This section searches for the biaxial strain in the (110) plane that brings the minimum direct gap of Sr2ZrSnO6 (P4/m) to 3.883 eV, to within 0.008 eV, using PBEsol calculations in VASP. Only the settings -1, -0.5, 0, +0.5 and +1 % are available for runs.

The result of the first run, at 0 %, is 3.820 eV. The value is too low, but one run alone does not show the direction. A run at +1 % follows and gives 3.725 eV. A linear estimate from the last two results places the target near -0.66 %, so the next run is at -0.5 %, the closest setting. It gives 3.864 eV. Moving on in the same direction, the next run at -1 % gives 3.905 eV. Neither of the adjacent settings -1 % and -0.5 % gives a result within the tolerance, although the target of 3.883 eV lies between them. The nearer one is -0.5 %, with 3.864 eV. If the result varied linearly between them, the target would be reached at about -0.73 %.